This search looked for a crystal among 12 crystals of space group P4/mmm with a density of 7.072 g/cm³, within 0.200 g/cm³. The density was computed one candidate at a time, with PBE in the unnamed code.

The table below gives the mean atomic mass of every candidate, which was known before the search.

```json
[
  {"candidate": "CoNi3Si8", "mean atomic mass (u)": 38.3},
  {"candidate": "NaCr", "mean atomic mass (u)": 37.5},
  {"candidate": "Al2Cu", "mean atomic mass (u)": 39.2},
  {"candidate": "BiSb4", "mean atomic mass (u)": 139.2},
  {"candidate": "Ni2O", "mean atomic mass (u)": 44.5},
  {"candidate": "Li2TlB", "mean atomic mass (u)": 57.3},
  {"candidate": "KCl2", "mean atomic mass (u)": 36.7},
  {"candidate": "SiB", "mean atomic mass (u)": 19.4},
  {"candidate": "Pb4O", "mean atomic mass (u)": 169.0},
  {"candidate": "La2O3", "mean atomic mass (u)": 65.2},
  {"candidate": "CsBe", "mean atomic mass (u)": 71.0},
  {"candidate": "MgI2", "mean atomic mass (u)": 92.7}
]
```

Since earlier results for crystals of space group P4/mmm mostly paired a higher mean atomic mass with a higher density, this was used to decide which candidate to try.

The first candidate was KCl2, with a calculated density of 1.915 g/cm³.

This was too low, so a crystal with a higher mean atomic mass was chosen next: BiSb4, whose mean atomic mass was 139.2 u. It gave 7.224 g/cm³.

BiSb4 met the target with 7.224 g/cm³, after two runs.